This workflow searches 11 crystals of space group P3m1 for a maximum zone-centre phonon frequency without LO shift of 782.30 cm⁻¹, accepting results within 30.00 cm⁻¹. Each candidate is calculated in turn with PBE in CP2K 2026.2.

Values of mean nearest-neighbour distance from earlier calculations are available for all candidates:

| candidate | mean nearest-neighbour distance (Å) |
|---|---|
| CaGaGeH | 2.11 |
| AlGaInAs3 | 2.52 |
| CdZnS2 | 2.42 |
| Ge2PbC3 | 2.04 |
| SiGe4Sn | 2.50 |
| ScAlN2 | 1.95 |
| BaGaGeH | 2.19 |
| SrGaGeH | 2.15 |
| LiInS2 | 2.44 |
| Al2GaN3 | 1.91 |
| ScGaAsN | 2.14 |

The search draws on a trend seen in earlier results for crystals of space group P3m1, where a larger mean nearest-neighbour distance mostly comes with a lower maximum zone-centre phonon frequency without LO shift. First, ScGaAsN is calculated, giving 518.11 cm⁻¹. Too low. The next choice is ScAlN2, whose mean nearest-neighbour distance of 1.95 Å is smaller, and it yields 654.25 cm⁻¹. As the value falls short of the target, a crystal with a smaller mean nearest-neighbour distance is chosen next. This is Al2GaN3, at 1.91 Å, and the result is 762.45 cm⁻¹. With this result inside the tolerance, the crystal sought has been found.